The question here is which strain along [11-20] under uniaxial stress gives Os (hcp) a uniaxial stress of 12.0 GPa, within 1.0 GPa. I calculated it with PBEsol in VASP 6.6.1. Runs are possible at -2, -1, +1 and +2 % and at no other settings.

The first run, at +1 %, gives 6.4 GPa.

The result so far is too low. Since more stretching needs more tensile stress, I moved to +2 %, which gives 12.2 GPa.

The target of 12.0 GPa is met within the tolerance, and the search stops.

An interpolation between the runs puts exactly 12.0 GPa at about +1.97 %.